This search looks through 10 point defects in crystals that contain cobalt for a substitution energy of 0.740 eV, within 0.090 eV. I ran PBEsol calculations in the unnamed code for one candidate after another.

From earlier calculations I already have the change in volume per atom for every candidate, as shown in the following table.

| candidate | crystal structure | defect | change in volume (%) |
|---|---|---|---|
| V3Co | Pm-3n | Mn-doped, cell of 32 atoms | -0.6 |
| LaCoO3 | R-3c | Ni-doped, cell of 40 atoms | 0.9 |
| Al2CoAg | P4/mmm | Pb-doped, cell of 32 atoms | 3.0 |
| CeCo2Si2 | I4/mmm | Y-doped, cell of 25 atoms | -0.6 |
| CoF2 | P4_2/mnm | Fe-doped, −1.6% biaxial strain in the (001) plane, cell of 24 atoms | 0.4 |
| CoNi3Si4 | Pm | Ge-doped, cell of 32 atoms | 0.7 |
| CoPtO2 | R-3m | Ag-doped, cell of 28 atoms | 1.0 |
| VCo2Sn | Heusler | Bi-doped, cell of 32 atoms | 0.9 |
| CoSn2 | I4/mcm | Fe-doped, cell of 24 atoms | -0.1 |
| LiCo2 | P6_3/mmc | Fe-doped, cell of 36 atoms | 0.2 |

Earlier results for point defects in crystals that contain cobalt link the two properties: a larger change in volume per atom mostly means a higher substitution energy. I pick the candidate accordingly.

I started with Ge-doped CoNi3Si4 and obtained 0.581 eV. The result is below the target. Next came Ni-doped LaCoO3, with a larger change in volume per atom of 0.9 %, which gave 0.363 eV. Contrary to the rule of thumb, Ni-doped LaCoO3 lies further from the target. The change in volume per atom is evidently not all that counts, and I went on with further candidates. To bring the value up, I picked Ag-doped CoPtO2, with a larger change in volume per atom (1.0 %), and got 0.754 eV. With this result inside the tolerance, I have found the crystal, after three runs.